We set out to find which pressure gives KSi2BO6 (P2_12_12_1) a mean nearest-neighbour distance of 1.649 Å, within 0.001 Å, by calculating with r2SCAN in the unnamed code. The calculations can only be run at a fixed set of settings, however: 0, 1.5, 3 and 4.5 GPa.

At 3 GPa, the starting point, the result is 1.638 Å. So far the value is too low. Since pressure usually brings the atoms closer together, the next setting to try is 0 GPa, which gives 1.649 Å. This falls within the tolerance of the target, and the search ends after two runs.